### How the band gap of GaAs (wurtzite) depends on share of Ga replaced by Al: status of the search

My target is a band gap of 1.39 eV for GaAs (wurtzite), with a tolerance of 0.05 eV. I vary the share of Ga replaced by Al and calculate each setting with SCAN in VASP. The crystal structures used here had already been relaxed with LDA before I ran these calculations. For this question I am limited to the settings 0, 25, 50, 75 and 100 %, and I cannot place runs between them.

At 0 % I get 0.81 eV. First run: extreme setting, value too low. Remaining settings lie on one side. Run at 50 % gives 1.29 eV.

I kept going in the same direction, to 75 %, since the last step was not large enough. This gave 1.42 eV. This is within the tolerance, so I stopped the search after three runs.